Screening crystals that contain silicon for a target effective electron mass

The task is to find, among 11 crystals that contain silicon, a crystal whose effective electron mass is 0.56 mₑ within 0.02 mₑ. We use PBEsol in FLEUR MaX-R8.1 and calculate one candidate after the other. For the geometry, we used structures that had already been relaxed with r2SCAN. Earlier calculations give the band gap of each candidate, listed in the table below.

```
candidate     structure  band gap (eV)
NbRhSi     half-Heusler           0.45
ZrSiC2              R3m           0.96
Rb2SiF6           Fm-3m           7.31
K2SiF6            Fm-3m           7.59
Sr2SiGeO6         Fm-3m           1.33
CaSiF6            Fm-3m           7.52
Si2SnPbO8          Cmmm           0.97
Al2Si2O7          Fd-3m           3.65
SiSn        zinc blende           0.44
Ca6Si2SO           C2/m           0.61
Ca2SiGeO6         Fm-3m           2.17
```

Among crystals that contain silicon, earlier results show the effective electron mass mostly rising with the band gap: a larger band gap usually means a larger effective electron mass. This guides the search.

We start with Rb2SiF6. Its effective electron mass is 0.53 mₑ.

The result is below the target. We therefore pick a crystal with a larger band gap, K2SiF6 (7.59 eV), and get 0.56 mₑ.

That is close enough to the target of 0.56 mₑ, so the search ends with this crystal after two runs.